Share of S replaced by Se required for a given electron affinity in ZrHf2S6 (single layer)

Target: electron affinity of ZrHf2S6 (single layer) equal to 5.111 eV, within 0.006 eV. The share of S replaced by Se needed is found from PBEsol calculations in Quantum ESPRESSO. Runs are possible only at the following settings: 0, 16.7, 58.3, 91.7 and 100 %.

The first run is made at 58.3 %. Result: 5.167 eV.

Above target. To learn the direction, 16.7 % is tried next: 5.211 eV.

Moving the other way, to 100 %, a value of 5.091 eV is obtained.

A straight line through the last two runs reaches the target at about 86.1 %. The nearest available setting, 91.7 %, gives 5.122 eV.

Neither 91.7 % nor 100 % gives a result within the tolerance, although the target of 5.111 eV lies between their results and no setting exists between the two. Closest result: 5.122 eV, for 91.7 %. The target would be reached at about 94.6 % on a straight line between the two results.

The runs are summarised in the following table, in order of execution.

```
share replaced (%),electron affinity (eV)
58.3,5.167
16.7,5.211
100,5.091
91.7,5.122
```